**The formation energy of crystals that contain tantalum: finding a match to a target**

The task: find which of 11 crystals that contain tantalum reaches a formation energy of -1.21 eV/atom, within 0.03 eV/atom, calculating one candidate at a time with r2SCAN+D3(BJ) in GPAW 26.7.0. Known values of mean atomic mass for the candidates:

| candidate | mean atomic mass (u) |
|---|---|
| TaSe2 (P6_3mc) | 113 |
| TiTa2MoS8 (Pmm2) | 64 |
| Ta2WMoS8 (Pmm2) | 75 |
| TaNbS4 (P1) | 67 |
| TaReMo2S8 (P2/m) | 68 |
| TaNbS4 (Cm) | 67 |
| TaSnSe4 (P-3m1) | 103 |
| ZrHfTaNbSe8 (Pm) | 98 |
| TaSbC2 (P6_3mc) | 82 |
| TaSe5 (Cmcm) | 96 |
| Ta3NbS8 (R3m) | 74 |

Earlier results for crystals that contain tantalum show that those with a higher mean atomic mass mostly have a higher formation energy. This guides the choice. The first candidate is TaSnSe4, with a formation energy of -0.64 eV/atom. This is more than the target, which points toward a lower mean atomic mass. TaSbC2, with 82 u, gives 0.56 eV/atom. Moving to TaSbC2 took the result away from the target, so the mean atomic mass is only a rough guide. The search goes on. Next, TiTa2MoS8 was chosen for its lower mean atomic mass of 64 u, since the previous value was too high. It yields -1.22 eV/atom. The search therefore ends here with the crystal sought.